The number of layers at which the electron affinity of GeS (Pnma) attains 3.18 eV, within 0.01 eV, was located by means of HSE06@PBE calculations in GPAW. The geometries were taken from earlier relaxations performed with rev-vdW-DF2. Runs are available at 1, 2, 3 and 4 layers and at no other settings.

The first calculation, at 1 layer, gave 3.02 eV. The result at the limiting setting was too low, which left a single direction open for the search. The value obtained with 3 layers was 3.26 eV.

Since the target falls between the values obtained at 1 layer and 3 layers, we chose 2 layers, which lies between them, and obtained 3.18 eV. With this value inside the tolerance, the search was concluded.